It was to be found at which biaxial strain in the (0001) plane the density of AlGaIn2O6 (P-6m2) comes to 6.198 g/cm³, within 0.010 g/cm³. For this, calculations were run with r2SCAN in the unnamed plane-wave code. The answer has to be looked for among -1, 0, +1 and +2 %, since runs are possible at these settings only.

A value of 6.340 g/cm³ was obtained from the first run, at -1 %. Because the result so far was too high and stretching a crystal usually lowers its density, 0 % was chosen next. It gave 6.268 g/cm³. A straight line through the last two runs reaches the target at about +1.0 %. The nearest available setting, +1 %, was run next and gave 6.203 g/cm³. The tolerance is met by this value, so the search was concluded.